Among 10 crystals of space group P6_3/mmc, one with a volume per atom of 22.8 Å³, within 0.9 Å³, is sought. Candidates are calculated one at a time with PBE in VASP 6.6.1. Each candidate's mean atomic mass, known beforehand, is given below.

```
candidate,mean atomic mass (u)
Mo3Si,78.98
LiV,28.94
CrC2,25.34
Al4Ir,60.03
NbTe3,118.93
Si2P,29.05
Pd,106.42
BeH,5.01
Si2I,61.02
PbTe3,147.50
```

For crystals of space group P6_3/mmc, earlier results show that a higher mean atomic mass mostly goes with a larger volume per atom, and this guides the choice.

The first candidate is LiV, with a volume per atom of 20.8 Å³.

Since the result is too low, Si2P is taken next, with its higher mean atomic mass of 29.05 u. It gives 14.5 Å³.

Contrary to the rule of thumb, Si2P lies further from the target, which shows that the mean atomic mass does not decide alone. The search continues. Since the result is too low, Si2I is taken next, with its higher mean atomic mass of 61.02 u. It gives 23.2 Å³.

This crystal is therefore the one sought, found after three runs.